Calculations with LDA in CP2K 2026.2 were used to find the share of S replaced by Se at which Cu3AsS4 (P-43m) attains a volume per atom of 19.84 Å³, within 0.20 Å³. Runs are restricted to the settings 0, 25, 50, 75 and 100 %.

At 50 %, the first calculation yielded 19.09 Å³. As the value was too low and the direction of change was not yet known, a second run was made at 25 %. It gave 18.28 Å³. A straight line through the last two runs reaches the target at about 73 %. The nearest available setting, 75 %, gave 19.91 Å³. The target of 19.84 Å³ was thus met within the tolerance, and no further runs were made.

The table below gives every run in the sequence in which it was carried out.

| share replaced (%) | volume per atom (Å³) |
|---|---|
| 50 | 19.09 |
| 25 | 18.28 |
| 75 | 19.91 |